Sought is the strain along [110] under uniaxial stress at which BeSe (zinc blende) has a volume per atom of 17.10 Å³, within 0.02 Å³. Calculations with PBEsol in Quantum ESPRESSO are used. Runs are restricted to -2.4, -1.2, 0, +1.2 and +2.4 %, and no other settings can be used.

At 0 %, a value of 16.87 Å³ is obtained. It is known that stretching a crystal usually gives it more volume. With the current value too low, +1.2 % was therefore chosen next, and 16.98 Å³ was obtained. The linear estimate based on the last two runs is +2.5 %. Taking the nearest available setting, +2.4 %, yields 17.09 Å³. Since the target is reached within the tolerance, the search is complete.

For reference, the runs are tabulated below in the order of execution.

| strain (%) | volume per atom (Å³) |
|---|---|
| 0 | 16.87 |
| 1.2 | 16.98 |
| 2.4 | 17.09 |